Calculations with r2SCAN, run in VASP 6.6.1, were set up to find the pressure at which the lattice parameter a of Ag2O (Pn-3m) reached 4.703 Å, give or take 0.008 Å. Only a fixed set of settings was available for the simulations: 0, 3, 6 and 12 GPa.

The search began at 6 GPa, which gave 4.658 Å. The value so far was too low. Since pressure usually shortens the lattice parameters, the next run used 3 GPa, which gave 4.702 Å. That settled it. The result lay within the tolerance, and two runs had been enough.